Target: a uniaxial stress of −1.695 GPa for TiO2 (I4_1/amd), within 0.300 GPa. The strain along [110] under uniaxial stress is varied, and each run is calculated with PBE in VASP. Runs can be made at -2, -1, +1 and +2 % and at no other settings.

The first run, at −2 %, gives −3.178 GPa. The current value is too low, and more stretching needs more tensile stress. The search therefore moves to +1 %, which yields 1.601 GPa. By linear estimate from the last two runs, the target lies at about −1.1 %. The run at −1 %, the nearest setting available, gives −1.602 GPa. This is within tolerance of the target, −1.695 GPa, and the search ends after three runs.